Which of 13 crystals that contain nitrogen has a density of 14.06 g/cm³, within 0.40 g/cm³? We calculate the density for one candidate at a time with LDA in VASP 6.6.1.

The mean atomic mass needs no new calculation. Its values for all candidates are:

| candidate | structure | mean atomic mass (u) |
|---|---|---|
| InN | wurtzite | 64.41 |
| Sc2AlInN4 | Pmm2 | 35.97 |
| ZrCr4N5 | I4/mmm | 36.92 |
| TaNbW2CN3 | P4mm | 86.95 |
| GaInN2 | P3m1 | 53.14 |
| Ta3WN4 | P-3m1 | 97.84 |
| Zr3CN2 | P-3m1 | 52.28 |
| Ga3InN4 | Cm | 47.50 |
| V2Si3CN4 | R-3m | 25.42 |
| Ga3InAs2N2 | Amm2 | 62.73 |
| Hf3Si3N8 | P-6 | 52.27 |
| Li5MoAs2N | P4/mmm | 32.72 |
| AlB3PN3 | Pmm2 | 16.55 |

Among crystals that contain nitrogen, a higher mean atomic mass has mostly gone with a higher density in earlier results. The search uses this to choose candidates.

First we calculate AlB3PN3: the density is 2.52 g/cm³. This is too low, so the next candidate has a higher mean atomic mass: TaNbW2CN3, with 86.95 u. It gives 14.11 g/cm³. This crystal is the one that was looked for, and the search ends.